The question addressed here is which pressure brings the lattice parameter b of SrLa2SnO6 (P2_1/c) to 5.598 Å, to within 0.002 Å, and it is answered by a series of PBEsol calculations with GPAW. Only the settings 0, 1.5, 3 and 6 GPa are admissible in the runs, which means that the search proceeds over these values alone.

Starting at 0 GPa, we obtain 5.640 Å.

As the current result is too high and pressure usually shortens the lattice parameters, the search continues on the side this indicates, with 3 GPa. That run gives 5.623 Å.

A linear estimate based on the two latest runs puts the target near 7.4 GPa. Running at 6 GPa, the nearest available setting, we obtain 5.597 Å.

After three runs, the setting 6 GPa gives 5.597 Å and so meets the target of 5.598 Å.